Selecting from crystals that contain lead by degree of spin polarisation near the Fermi level

We search 10 crystals that contain lead for a degree of spin polarisation near the Fermi level of 50.2 %, within 2.0 %, with one PBE calculation in VASP 6.6.1 per candidate. Prior to these calculations, the structures were relaxed with PBEsol.

The mean atomic mass of each candidate is already known:

| candidate | structure | mean atomic mass (u) |
|---|---|---|
| Cr3Mo3Pb2 | R32 | 107 |
| Fe2Co4GePb | P4/mmm | 78 |
| Mn2GaCo4Pb | R-3m | 78 |
| LaRu3Pb2 | P6/mmm | 143 |
| MnHg2Pb2 | Fmmm | 174 |
| VPb3 | Pm-3n | 168 |
| NbFePb2O6 | P4/mmm | 66 |
| ZrRuPb2O6 | P4/mmm | 70 |
| TiFePb2O6 | P4/mmm | 61 |
| YRu3Pb2 | P6/mmm | 134 |

For crystals that contain lead, earlier results indicate that the degree of spin polarisation near the Fermi level is mostly lower where the mean atomic mass is higher. This guides the choice. For the first candidate, VPb3, the degree of spin polarisation near the Fermi level is 21.6 %. This is too low, so a crystal with a lower mean atomic mass follows: Cr3Mo3Pb2 (107 u), which gives 25.4 %. A lower mean atomic mass should raise the result, so TiFePb2O6 (61 u) is calculated next, giving 53.0 %. The straight line through the last two results reaches the target near a mean atomic mass of 66 u. The nearest candidate left is NbFePb2O6 (66 u), with 43.4 %. Based on the results so far and the search rule, the wanted crystal should have a mean atomic mass between 61 u and 66 u, but none of the untried candidates falls in this range. The closest result was that of TiFePb2O6, 53.0 %.